At what biaxial strain in the (0001) plane does the volume per atom of AlCuO2 (R-3m) reach 10.015 Å³, within 0.030 Å³? Calculations with r2SCAN in VASP are used to answer this. Only the settings -1.6, -0.8, 0, +0.8 and +1.6 % may be used for the runs.

At 0 %, the starting point, the result is 9.889 Å³.

The search has so far produced a value that is too low. Because stretching a crystal usually gives it more volume, it proceeds to +1.6 %, where the result is 10.157 Å³.

From the last two runs, a linear estimate puts the target at about +0.75 %. At +0.8 %, the nearest setting to this, the result is 10.022 Å³.

That result lies within the tolerance, and the search is complete.